The minimum direct gap is calculated with MS0 in VASP for one candidate at a time, until one of 8 crystals of three elements gives 2.52 eV within 0.10 eV.

The table below lists the mean nearest-neighbour distance of every candidate, as obtained in earlier calculations.

```
candidate     structure  mean nearest-neighbour distance (Å)
ScGaO3             R-3c                                 1.98
Ca2AuSb         Heusler                                 3.25
TiIrAs     half-Heusler                                 2.55
TiInAu     half-Heusler                                 2.71
Mg3Zn2O5           R-3m                                 2.11
TiGeO4            I-4m2                                 1.89
Al3AsP2            Imm2                                 2.39
Si5GeSn2           Cmm2                                 2.44
```

In choosing among the candidates, use is made of the observation that, for crystals of three elements, a larger mean nearest-neighbour distance mostly goes with a smaller minimum direct gap. First, ScGaO3 is calculated. Its minimum direct gap is 4.30 eV. Too high. A larger mean nearest-neighbour distance is chosen next, that of Si5GeSn2 (2.44 Å), which yields 0.63 eV. A linear estimate from the last two results places the target near a mean nearest-neighbour distance of 2.20 Å. The closest remaining candidate, Mg3Zn2O5 at 2.11 Å, yields 3.40 eV. Since the value is too high, Al3AsP2 is calculated next for its larger mean nearest-neighbour distance of 2.39 Å. The result is 2.14 eV. For the target of 2.52 eV, the search was concluded without a result. It is inferred from the computed values and the search rule that a mean nearest-neighbour distance between 2.11 Å and 2.39 Å would be needed. No untried candidate is found in that window. The closest computed value, 2.14 eV, belongs to Al3AsP2.